## Target lattice parameter a of CaS (rock salt) and the corresponding pressure

The aim is to establish, by PBEsol calculations in ABINIT, the pressure at which the lattice parameter a of CaS (rock salt) equals 5.611 Å to within 0.003 Å. The settings that can be calculated are 0, 0.5, 1, 1.5 and 2 GPa. Values in between cannot be run.

A first calculation at 0 GPa yields 5.631 Å.

The value so far is too high. Since pressure usually shortens the lattice parameters, the next setting is 0.5 GPa, on the side this indicates. It gives 5.616 Å.

Still short of the target, though moving towards it. At 1 GPa, further on, the result is 5.602 Å.

The search ends without a match. Settings 0.5 GPa and 1 GPa are adjacent and bracket the target of 5.611 Å, yet both fall outside tolerance. 0.5 GPa comes closest with 5.616 Å, and linear interpolation places the target at roughly 0.68 GPa.